## Screening crystals of space group P4/nmm for a chosen linear thermal expansion coefficient at 300 K

We have 14 crystals of space group P4/nmm, and we want the one whose linear thermal expansion coefficient at 300 K comes to 11.52 ×10⁻⁶/K, give or take 0.90 ×10⁻⁶/K. Each candidate gets its own PET-OMAD-S calculation in UPET. Earlier calculations give us the Debye temperature of every candidate, as listed here:

| candidate | elastic Debye temperature (K) |
|---|---|
| TaMo | 292.5 |
| RuWN | 448.0 |
| HfSnSe | 272.4 |
| BaAgTeF | 176.2 |
| BaBrF | 206.5 |
| LaAgPb2 | 155.0 |
| NaMgSb | 231.9 |
| ZrSiO | 614.2 |
| TaRuN | 485.4 |
| SrAgTeF | 214.7 |
| BaClF | 237.1 |
| CaAgTeF | 238.0 |
| NaLiS | 455.9 |
| Cu2Sb | 267.6 |

We can use a trend from earlier results: among crystals of space group P4/nmm, when the Debye temperature goes up, the linear thermal expansion coefficient at 300 K mostly goes down. So when the linear thermal expansion coefficient at 300 K should be smaller, we pick a candidate whose Debye temperature is higher.

The first candidate is Cu2Sb, which gives 21.18 ×10⁻⁶/K. The result exceeds the target. The next choice, RuWN, has a higher Debye temperature of 448.0 K and gives 5.20 ×10⁻⁶/K. As the result falls short of the target, TaMo, with a lower Debye temperature of 292.5 K, is calculated next and gives 5.78 ×10⁻⁶/K. This is below the target. The next crystal is HfSnSe, whose Debye temperature of 272.4 K is lower. It gives 11.09 ×10⁻⁶/K. That matches the target of 11.52 ×10⁻⁶/K, and we can stop after four runs.